The aim here is to find the share of Te replaced by Se at which the density of Ge2BiSbTe5 (Cm) reaches 6.70 g/cm³, within 0.03 g/cm³. This is done with calculations using PBEsol in VASP. Calculations can only be carried out at the following settings: 0, 20, 60, 80 and 100 %.

Starting at 60 %, the calculated value is 6.37 g/cm³. The result lies below the target, but with only one run it is not clear which way to move. A second run at 80 % gives 6.36 g/cm³. Because the last step was in the wrong direction, 20 %, on the opposite side, is tried next. It gives 6.58 g/cm³. The last step went the right way but not far enough, so the next run goes further, to 0 %. This gives 6.71 g/cm³. This meets the target of 6.70 g/cm³ within the tolerance, and the search ends. Interpolation between the runs gives about 1.5 % as the setting for exactly 6.70 g/cm³.

The following table gathers every run from this section, listed in the order they were made.

\begin{tabular}{lr}
\hline
share replaced (\%) & density (g/cm³) \\
\hline
60 & 6.37 \\
80 & 6.36 \\
20 & 6.58 \\
0 & 6.71 \\
\hline
\end{tabular}